## Setting the mean nearest-neighbour distance of K2PdC2 (P-3m1) by adjusting the strain along [0001] under uniaxial stress

Problem: find the strain along [0001] under uniaxial stress for which the mean nearest-neighbour distance of K2PdC2 (P-3m1) is 2.116 Å, within 0.001 Å. Method: calculations with vdW-DF-cx, carried out in SIESTA 5.4.2. Runs are possible at -1.2, 0, +1.2 and +2.4 % and at no other setting.

At -1.2 %, the first calculation gives 2.109 Å. The value so far is too low. Since stretching a crystal usually moves its atoms apart, the next setting to try is +1.2 %, which gives 2.122 Å. The linear estimate from the last two runs is about +0.1 %. The closest setting we can use is 0 %, and there the result is 2.116 Å. This is within the tolerance of the target, so the search ends here.